The mean nearest-neighbour distance of WMoN2 (P-3m1) should come to 2.1764 Å, give or take 0.0010 Å. We vary the biaxial strain in the (0001) plane and compute the mean nearest-neighbour distance with PBEsol in SIESTA. Calculations exist for 0, +1.2, +2.4 and +3.6 % and for no other settings.

At 0 %, the first run gives 2.1684 Å.

Because stretching a crystal usually moves its atoms apart, a result that is too low calls for a move toward +1.2 %. That run gives 2.1760 Å.

That matches 2.1764 Å within the tolerance, and the search is done.